Crystals that contain copper: screening for a given mean nearest-neighbour distance

I looked for a crystal among 16 crystals that contain copper with a mean nearest-neighbour distance of 2.77 Å, give or take 0.03 Å. Each candidate was calculated in turn with PBE in SIESTA. I had the mean atomic mass for every candidate beforehand. Here it is:

```
candidate            mean atomic mass (u)
CuPt3 (Cu3Au type)                    162
Cd3Cu (Cu3Au type)                    100
ScCuF4 (R-3m)                          31
Cu5AgPt2 (Cmmm)                       102
Cu2ZnSnSe4 (I-4)                       78
YNi4Cu (Cmmm)                          65
Cu3IrN (Pm-3m)                         79
InCuAg2 (Pmm2)                         99
Cu2AgPt (P4/mmm)                      108
Cu2Au (cubic Laves)                   108
Cu2PtRh (P4mm)                        106
Cu2SbBr (R-3m)                         82
Al2Ni2CuRu (P-4m2)                     56
Ta2AlCu (Pmmm)                        113
Cu2Au (I4/mmm)                        108
Ni3Cu (Cu3Au type)                     60
```

For crystals that contain copper, earlier results point to a pattern: a higher mean atomic mass usually comes with a larger mean nearest-neighbour distance. That is what I went by here. I started with Cu3IrN, which gives 2.10 Å. Since the result is below the target, I picked Ta2AlCu, with a higher mean atomic mass of 113 u. Its result is 2.78 Å. That matches the target of 2.77 Å within the tolerance, so this crystal is the one, found after two runs.